## Finding the pressure at which GaN5O14 (I-4) reaches a given lattice parameter a

Using r2SCAN+D3(BJ) in VASP, we search for the pressure at which the lattice parameter a of GaN5O14 (I-4) lies within 0.0400 Å of 8.7068 Å. The setting cannot be varied freely here, because results can be obtained at 0, 1.5, 3 and 4.5 GPa and at no other values.

At 0 GPa, the starting point, the result is 9.1867 Å. At this stage the value is too high. It is known that pressure usually shortens the lattice parameters, and so the setting 3 GPa should bring the value closer to the target. The run gives 8.6148 Å. Since the target falls between the values at 0 GPa and 3 GPa, we try 1.5 GPa, a setting in between, and obtain 8.8322 Å. No available setting meets the tolerance. The target of 8.7068 Å lies between the results for the neighbouring settings 1.5 GPa and 3 GPa, but both miss it by too much. Of the two, 3 GPa comes closest, giving 8.6148 Å, and a straight-line interpolation between them places the target at about 2.4 GPa.